Which of 14 crystals that contain gallium has a bulk modulus of 77.4 GPa, within 5.0 GPa? We calculate the bulk modulus for one candidate at a time with MACE-MPA-0 in MACE. For each candidate the mean nearest-neighbour distance is already known from previous calculations, as shown below.

| candidate | structure | mean nearest-neighbour distance (Å) |
|---|---|---|
| Sc3Al2GaN6 | C2/m | 2.139 |
| La3Al2Ga2Cl | Cm | 2.810 |
| Al3GaSb2As2 | Amm2 | 2.546 |
| ScGaIn4N6 | C2/m | 2.275 |
| Al2GaIn9As12 | Cm | 2.599 |
| Ga2InCuO4 | P-6m2 | 1.997 |
| Ca2GaAuO4 | P4/mmm | 2.197 |
| GaCuTeSe | Cc | 2.488 |
| AlGa2InSb4 | R3m | 2.702 |
| Ga3InSb4 | R3m | 2.705 |
| GaInP2 | P-4m2 | 2.475 |
| Ga2Si2O7 | C2/c | 1.673 |
| Al3Ga2As4P | Imm2 | 2.451 |
| Al6GaBiAs6 | R3m | 2.491 |

Earlier results for crystals that contain gallium show that those with a larger mean nearest-neighbour distance mostly have a lower bulk modulus. This guides the choice of the next candidate. First we calculate Ga2Si2O7: the bulk modulus is 113.8 GPa. The result exceeds the target. We pick a crystal with a larger mean nearest-neighbour distance, Ga2InCuO4 at 1.997 Å, and obtain 126.4 GPa. The result for Ga2InCuO4 moved away from the target, against the rule of thumb. The mean nearest-neighbour distance is therefore not all that counts, and the search goes on. We need a lower value and therefore a larger mean nearest-neighbour distance. The next candidate, ScGaIn4N6 (2.275 Å), yields 167.1 GPa. ScGaIn4N6 went the wrong way relative to the target. The mean nearest-neighbour distance does not tell the whole story, so the search continues. Since the value is above the target, the next choice is Ga3InSb4, whose mean nearest-neighbour distance is larger at 2.705 Å. The result is 46.3 GPa. Drawing a straight line through the last two results gives a mean nearest-neighbour distance of about 2.594 Å for the target. Next, then, is Al2GaIn9As12 (2.599 Å), with 54.5 GPa. The value is too low. Al3Ga2As4P, with a smaller mean nearest-neighbour distance of 2.451 Å, comes next and gives 78.9 GPa. This crystal meets the target of 77.4 GPa, and the search stops here.